For TiVCo2 (Pmm2), the biaxial strain in the (001) plane is varied until the density comes to 7.316 g/cm³ within 0.010 g/cm³. Method: PBE, program: VASP 6.6.1. Runs are possible only at the following settings: -1.2, 0, +1.2 and +2.4 %.

The first run is made at +1.2 %. Result: 7.156 g/cm³. Result so far: too low. It is known that stretching a crystal usually lowers its density. Accordingly, 0 % was run next and gave 7.230 g/cm³. The linear estimate is about -1.4 %. Nearest setting: -1.2 %. Result: 7.314 g/cm³. This is within the tolerance, and the search ends.